**Dependence of the volume per atom of WMo3C4 (P6_3/mmc) on biaxial strain in the (0001) plane**

At which biaxial strain in the (0001) plane does the volume per atom of WMo3C4 (P6_3/mmc) come to 10.11 Å³, within 0.04 Å³? The question is addressed by calculations with PBEsol, carried out in VASP. Because the runs were restricted to -2.4, -1.2, 0, +1.2 and +2.4 %, intermediate settings are not considered here.

For the first run, at 0 %, the value obtained is 10.30 Å³. It is known that stretching a crystal usually gives it more volume. With the current value too high, the search therefore continues at -2.4 %, where the result is 9.94 Å³. A linear estimate based on the last two results gives about -1.3 %. At -1.2 %, the nearest available setting, the value is 10.12 Å³. In total three runs were needed, as this result falls within the tolerance.

In order of execution, the runs are summarized in the table below.

```
strain (%)	volume per atom (Å³)
0	10.30
-2.4	9.94
-1.2	10.12
```